This section determines the biaxial strain in the (0001) plane that brings the band gap of GaIn3As4 (R3m) to 0.319 eV within 0.006 eV. The calculations use HSE06 in the unnamed plane-wave code. All structures enter these calculations after a prior relaxation with r2SCAN. The setting must come from the list -0.8, 0, +0.8 and +1.6 %, as these are the only values at which a run is possible.

We start the search at 0 %, which gives 0.339 eV.

The result lies above the target. Since a single run does not show the direction, we try +0.8 % next and obtain 0.318 eV.

Here the result reaches the target of 0.319 eV within the tolerance, and the search ends.

To reach exactly 0.319 eV, interpolation between the runs suggests about +0.762 %.